**Dependence of the mean nearest-neighbour distance of GdPtBi (half-Heusler) on share of Gd replaced by La**

For GdPtBi (half-Heusler), the share of Gd replaced by La is sought at which the mean nearest-neighbour distance comes to 2.923 Å, with a tolerance of 0.002 Å. The runs are r2SCAN calculations performed in the unnamed plane-wave code. Calculations can be carried out only at 0, 25, 50, 75 and 100 %.

At 50 %, the first calculation yields 2.950 Å.
The first result lies above the target, but the direction in which to proceed cannot be inferred from one run. At 75 %, the value is 2.960 Å.
The last step went in the wrong direction, so the next run is made at 25 %, on the other side. It gives 2.924 Å.
With this result inside the tolerance, the search ends.

A complete record of the runs described above, in the order in which they were made, is given in the following table.

```
share replaced (%)  mean nearest-neighbour distance (Å)
50                                                2.950
75                                                2.960
25                                                2.924
```